### Pressure and the band gap of TlPbI3 (cubic perovskite)

This part of the data set records a search for the pressure that brings the band gap of TlPbI3 (cubic perovskite) to 0.9 eV, to within 0.1 eV, using calculations with PW91 in PySCF. The calculations start from crystal structures that had previously been relaxed with PBE. Calculations in this data set can be run only at 0, 2, 4 and 6 GPa, and no intermediate settings are available.

At 0 GPa, the starting point, the calculation yields 1.3 eV.

The search began at one end of the settings, where the result turned out too high. Only one direction was left open after that, and the following run, at 4 GPa, gave 0.6 eV.

Drawing a straight line through the two most recent results puts the target at about 2.3 GPa. The closest setting that can be used is 2 GPa, which gives 0.9 eV.

This is within the tolerance of the target, so the search ended here after three runs.